# Finding the pressure that gives LaGa2BiO6 (P4/mmm) a target minimum direct gap

We determine the pressure at which LaGa2BiO6 (P4/mmm) has a minimum direct gap of 2.871 eV. The tolerance is 0.010 eV. Calculations use RPBE as implemented in SIESTA. The crystal structures were relaxed beforehand with PBE. Calculations are available only at 0, 2.5, 5 and 10 GPa.

Our first run uses 10 GPa and returns 2.992 eV. The opening run, at an extreme setting, returns too high a value. This leaves settings on one side only. With 5 GPa, the result is 2.870 eV. With this result inside the tolerance, the search stops. The exact value 2.871 eV corresponds to roughly 5.04 GPa, by interpolation between the runs.